The task is to find the pressure at which the lattice parameter a of NaTaO3 (cubic perovskite) reaches 3.84 Å, within 0.01 Å. This is answered by calculations with LDA in VASP. Calculations can be carried out only at the following settings: 0, 4, 8 and 16 GPa.

The first run, at 0 GPa, gives 3.92 Å. The current value is too high. It is known that pressure usually shortens the lattice parameters, so the search continues with 8 GPa, which yields 3.88 Å. A linear estimate from the last two results places the target at about 16.0 GPa. The closest setting available, 16 GPa, gives 3.84 Å. This result is acceptable within the tolerance, which ends the search.